Target: a volume per atom of 9.4 Å³, within 0.6 Å³, from a pool of 13 crystals of three elements. Each run covers one candidate, using PBE in VASP. For guidance, the known mean atomic mass of every candidate is listed here.

```
candidate	structure	mean atomic mass (u)
Cr2CoB2	Pnma	36.91
HfRuC	P-62m	97.19
HgBiO2	P6_3/mmc	110.39
ZnGa2Se4	I-4	74.39
AlB4As5	R3m	44.48
CuSnO2	I4mm	53.56
AlNi6Ge	P4/mmm	56.47
LiNO2	Imm2	13.24
Tm2MnC4	Ibam	62.98
LiBiS2	P4/mmm	70.01
AlInCu	half-Heusler	68.45
Ni3PtGe4	Pm	82.71
Rb6FeSb3	P2_1/m	93.39
```

Guiding the search is a trend seen earlier in crystals of three elements, whose members with a higher mean atomic mass mostly show a larger volume per atom.

The first candidate is CuSnO2, with a volume per atom of 16.2 Å³. Too high. Moving to a lower mean atomic mass, we try Cr2CoB2 (36.91 u) and get 9.2 Å³. With this result, the crystal that was looked for is found after two runs.